We want to find, among 11 crystals that contain lead, one with a minimum direct gap of 1.7 eV (within 0.1 eV). Each candidate is calculated in turn using PBEsol in VASP.

Earlier calculations give the mean nearest-neighbour distance for every candidate, listed below.

\begin{tabular}{lr}
\hline
candidate & mean nearest-neighbour distance (Å) \\
\hline
PtPbF6 (R-3m) & 2.0421 \\
HfSi3PbO9 (P-6c2) & 1.7323 \\
CdPbTe2 (P-4m2) & 2.9029 \\
Pb5TeSe4 (C2/m) & 3.0549 \\
CdSn2PbS4 (C2/m) & 2.7573 \\
Li2ZrPbSe4 (Pmm2) & 2.7044 \\
CsPbCl3 (Pnma) & 2.9422 \\
BaTi2PbO6 (Imm2) & 2.0265 \\
ZnPb2Te3 (I-4m2) & 2.8824 \\
Ba2HfPbO6 (Fm-3m) & 2.2474 \\
MgSn2PbO6 (P4/mmm) & 2.1688 \\
\hline
\end{tabular}

For crystals that contain lead, earlier results show that those with a larger mean nearest-neighbour distance mostly have a smaller minimum direct gap. That helps decide which candidate to try next.

The first candidate is HfSi3PbO9, with a minimum direct gap of 3.9 eV.

Since the result is too high, I moved to a crystal with a larger mean nearest-neighbour distance, namely Li2ZrPbSe4 (2.7044 Å), which gives 0.4 eV.

The linear estimate from the last two results is a mean nearest-neighbour distance of roughly 2.3433 Å. Ba2HfPbO6, with 2.2474 Å, is the closest of those left, and its result is 2.3 eV.

So the search stops here without a hit. From what we have computed and the rule we followed, the mean nearest-neighbour distance of the wanted crystal should lie between 2.2474 Å and 2.7044 Å. None of the remaining untried candidates lies there, and the nearest value we found was 2.3 eV, for Ba2HfPbO6.